Matching a target minimum direct gap within a set of crystals that contain zinc

Calculations with r2SCAN in the unnamed code, performed for one candidate at a time, were used to find which of 11 crystals that contain zinc has a minimum direct gap of 3.121 eV, within 0.100 eV. The crystal structures used here had previously been relaxed with PBEsol.

The table below lists the known mean atomic mass of each candidate.

| candidate | structure | mean atomic mass (u) |
|---|---|---|
| Zn2TeSe | P2 | 84.33 |
| ZnSn5O6 | Cm | 62.91 |
| ZnGeO3 | R-3 | 37.20 |
| Zn2SnO3 | Imm2 | 49.58 |
| Zn4Cd3SnO8 | Cm | 52.84 |
| Zn2GeO3 | Imm2 | 41.90 |
| Zn2CdHgS4 | P3m1 | 71.50 |
| ScZnInO4 | R3m | 41.31 |
| MgZn4O5 | I-4 | 36.58 |
| Sr2ZnH6 | I4/mmm | 27.41 |
| ZnPb6Se7 | R-3m | 132.96 |

Earlier results for crystals that contain zinc show that those with a higher mean atomic mass mostly have a smaller minimum direct gap, and this trend guided the choice of candidates.

We began with Zn2CdHgS4, whose minimum direct gap comes out as 1.256 eV. Next, MgZn4O5 was chosen for its lower mean atomic mass of 36.58 u, since the previous value was too low. It yields 1.676 eV. With the value below the target, we turned to Sr2ZnH6, whose mean atomic mass is lower at 27.41 u, giving 3.052 eV. Since its value matches the target of 3.121 eV within the tolerance, this crystal is the one that was looked for.